Which of 8 crystals of space group Pmm2 has an effective electron mass of 0.261 mₑ, within 0.010 mₑ? To find out, the effective electron mass is calculated with LAK in VASP 6.6.1, one candidate at a time. These calculations started from structures already relaxed with PBE. Previous calculations supply the starting point here, namely the band gap of each candidate:

```
candidate     band gap (eV)
LiHf2AlO6              2.86
KLiTa2O6               2.84
Al3Ga3AsP5             2.11
Al2In2Sb2AsP           0.73
LiZr2AlO6              2.83
ScTaSn2O6              2.12
BaSrTiSnO6             3.26
YScAl2N4               1.47
```

Past results for crystals of space group Pmm2 suggest that a larger band gap mostly comes with a larger effective electron mass. The search leans on that tendency when picking candidates.

1. To start with, KLiTa2O6 is calculated and gives 0.522 mₑ.
2. The value lies above the target. A smaller band gap is needed, and Al2In2Sb2AsP, with 0.73 eV, gives 0.107 mₑ.
3. A linear estimate places the target at a band gap of around 1.51 eV, so the next candidate is YScAl2N4, whose band gap is 1.47 eV. It gives 0.401 mₑ.

After three runs, the search ends without a match. Judging by the results gathered so far and the rule that steered the search, the crystal we are looking for should have its band gap somewhere between 0.73 eV and 1.47 eV, yet none of the candidates still untried falls in that window. The nearest result came from YScAl2N4, at 0.401 mₑ.